Calculations with SevenNet-l3i5 in SevenNet are used to determine the strain along [010] under uniaxial stress at which the mean nearest-neighbour distance of In5AsP4 (Imm2) comes to 2.582 Å, within a tolerance of 0.002 Å. The calculations, however, can only be carried out at -3, -1.5, 0, +1.5 and +3 %, and at no other settings.

Starting at 0 %, we obtain 2.589 Å.

The result up to this point is too high. It is known that stretching a crystal usually moves its atoms apart, so the setting has to be shifted accordingly, and with -1.5 % the calculation gives 2.577 Å. Although the target of 2.582 Å lies between the results for -1.5 % and 0 %, which are neighbours among the available settings, neither result is within the tolerance, so no setting meets the requirement. The nearest is -1.5 %, giving 2.577 Å. Interpolating linearly between the two suggests that the target would be reached at roughly -0.9 %.